We determine, through calculations with PBE in GPAW, the biaxial strain in its plane at which the electron affinity of AlN (single layer) equals 2.584 eV within 0.010 eV. Only the settings -1.6, -0.8, 0, +0.8 and +1.6 % were available for the calculations, and any answer must be drawn from them.

We begin at −1.6 %, which yields 2.304 eV. With the first run at a limit of the range and its value too low, the search could move in one direction only. It turned next to 0 %, and the result was 2.432 eV.

The straight line through the two latest points crosses the target at about +1.90 %, and the nearest available setting, +1.6 %, yields 2.579 eV. The value is therefore acceptable, and the search concludes after three runs in total.